# The band gap of crystals that contain zinc and the search for a given value

Among 14 crystals that contain zinc, I looked for one with a band gap of 3.7 eV, within 0.1 eV, calculating the band gap with PBEsol in CP2K for one candidate at a time. The calculations used crystal structures that had previously been relaxed with HSE06. Below is the mean atomic mass of every candidate, which did not need to be calculated:

```
candidate,structure,mean atomic mass (u)
Zn2SiSnO6,R3,37.4
Zn2GeSnAs4,I-4,77.7
ZnGa2CdCu2S6,P1,53.1
Zn2GeSnO6,R3,41.8
ZnSiO3,R3c,28.3
Zn4Si3GeO12,R3,30.5
TiZn2SnO6,R3,39.3
HfZn2SnO6,R3,52.4
Sr2ZnBiP,P2_1/m,96.1
Zn4SiGe3O12,R3,35.0
SrZnO2,Pnma,46.2
MgZn2P2,P-3m1,43.4
ZnCd4Te4Se,I-4m2,110.4
TaZn2N3,Cmc2_1,59.0
```

Among crystals that contain zinc, a higher mean atomic mass has mostly gone together with a smaller band gap in earlier results, and this guided the search.

1. For Zn4SiGe3O12, the first candidate, the result was 2.1 eV.
2. Since this falls short of the target, I turned to a crystal with a lower mean atomic mass, namely ZnSiO3 (28.3 u), and obtained 3.7 eV.

This crystal is therefore the one sought, found after two runs.